The aim is to find which of 16 crystals that contain mercury has a shear modulus of 37.04 GPa, within 1.00 GPa. The shear modulus is calculated with SevenNet-0 in SevenNet, one candidate at a time. The formation energy of each candidate is known from earlier calculations:

```
candidate     structure  formation energy (eV/atom)
ZnCd2HgTe4         P3m1                      −0.402
Ca2Hg3Si           R-3m                      −0.283
ZnCd2HgSe4         P3m1                      −0.529
MgHgTeSe           P3m1                      −0.584
ZnCd3HgTe4Se       C222                      −0.448
Mg3HgO4            P2/m                      −1.989
Zn2Hg2Te3Se          Pm                      −0.350
MgCd4HgSe4S2         Cm                      −0.652
Mg5HgO6           P-6m2                      −2.194
Rb2CdHgF6         Fm-3m                      −2.195
ZnIn4HgO8         F-43m                      −1.381
MgHg3Se2S2         Amm2                      −0.435
Zn6Hg2SeS7         P3m1                      −0.603
MgHgBi           P4/nmm                      −0.109
Zn5HgO6            P3m1                      −1.232
Li4HgGeO4          C2/m                      −1.356
```

In crystals that contain mercury, earlier results link a higher formation energy mostly to a lower shear modulus. This trend guides which candidate comes next.

1. First, Zn5HgO6 is calculated: 28.98 GPa.
2. Since the value falls short of the target, ZnIn4HgO8 follows, with a lower formation energy (−1.381 eV/atom) and a result of 40.08 GPa.
3. A straight line through the last two results puts the target at a formation energy of about −1.340 eV/atom. Of those left, Li4HgGeO4 comes nearest (−1.356 eV/atom) and gives 37.51 GPa.

This is within tolerance of the target, 37.04 GPa, so this crystal is the one sought. The search took three runs.